### Biaxial strain in the (010) plane as a means of setting the density of WMoSe3S (Pmn2_1)

The following runs, performed with PET-MAD-S 1.6+D3(BJ) in UPET, seek the biaxial strain in the (010) plane that brings the density of WMoSe3S (Pmn2_1) to 7.698 g/cm³, with a tolerance of 0.010 g/cm³. Calculations are available only at the following settings: -1, -0.5, 0, +0.5 and +1 %.

Starting at 0 %, the value obtained is 7.563 g/cm³. So far the result is too low. It is known that stretching a crystal usually lowers its density. The search therefore moves to -0.5 %, which yields 7.633 g/cm³.

The straight line defined by the last two runs meets the target at approximately -0.96 %. The next run is therefore made at -1 %, the nearest available setting, giving 7.697 g/cm³. This lies within the tolerance around the target of 7.698 g/cm³, and the search ends after three runs.